# Using the pressure to reach a target band gap for MgTiO3 (P4mm)

In this example, the question is at which pressure the band gap of MgTiO3 (P4mm) reaches 2.56 eV, within 0.01 eV. To answer it, we run calculations with LDA in SIESTA. You cannot pick any value you like here. Runs are possible at 0, 5, 10 and 15 GPa, and at no other settings.

As a first run, we take 0 GPa. This gives 2.66 eV. The first run already used a setting at the end of the range, and its value came out too high. That leaves only the settings on one side of it, so the next run uses 5 GPa. It gives 2.56 eV. Here the result matches the target of 2.56 eV within the tolerance, and the search ends.